Searching crystals of space group Pmn2_1 for a given formation energy

Which of 11 crystals of space group Pmn2_1 has a formation energy of -2.0332 eV/atom, within 0.0800 eV/atom? The formation energy is calculated for one candidate at a time with SevenNet-l3i5 in SevenNet 0.13.0. Earlier calculations give the mean nearest-neighbour distance of every candidate. These values are collected in the following table.

```
candidate   mean nearest-neighbour distance (Å)
NiCuAgSn                                   2.62
NbCo2NiSi2                                 2.35
TaBiO4                                     2.06
GaAlSb2                                    2.68
FeBiI                                      2.63
Ir2SiGe                                    2.47
FeBiCl                                     2.43
MgZnO2                                     1.99
FeBiBr                                     2.53
Co2AsP                                     2.27
NiPdSi2                                    2.35
```

Earlier results for crystals of space group Pmn2_1 show that those with a larger mean nearest-neighbour distance mostly have a higher formation energy. This trend guides the choice of the next candidate.

The first candidate is Ir2SiGe. Its formation energy comes out as -0.5094 eV/atom. Too high a result points to a crystal with a smaller mean nearest-neighbour distance. The choice is MgZnO2, with 1.99 Å. It yields -2.0227 eV/atom. With this result the target is met within the tolerance. This crystal is the answer, and the search took two runs.